Among 12 crystals that contain tungsten, the aim was to find one whose Young's modulus is 414.5 GPa, give or take 8.0 GPa. Each candidate was calculated in turn with PET-OMAD-S, using UPET 0.3.1. For each candidate, the formation energy is known from earlier work, and I've listed it below.

| candidate | formation energy (eV/atom) |
|---|---|
| TiWCN (R3m) | -0.82 |
| ZrWGe (Ima2) | -0.28 |
| TaNb2W3C5 (Cm) | -0.31 |
| WMo3Si8 (Immm) | -0.56 |
| Ta2WCN2 (Pm) | -0.72 |
| WMoSi4 (Pmmn) | -0.52 |
| ZrAlWC (P-6m2) | -0.41 |
| ZrWC (Ima2) | 0.00 |
| TaW6 (Fmmm) | -0.02 |
| Nb2WMoAs4 (Pmm2) | -0.43 |
| TiCuRuW (P4mm) | -0.08 |
| WMoN2 (Amm2) | -0.43 |

For crystals that contain tungsten, previous results suggest that where the formation energy is higher, the Young's modulus is mostly lower. I let that guide the search.

First up was ZrWGe, at 221.6 GPa. That is too low, so the next candidate had a lower formation energy: TiWCN, at -0.82 eV/atom. It gave 422.1 GPa. So this is the crystal in question, and the search ended after two runs.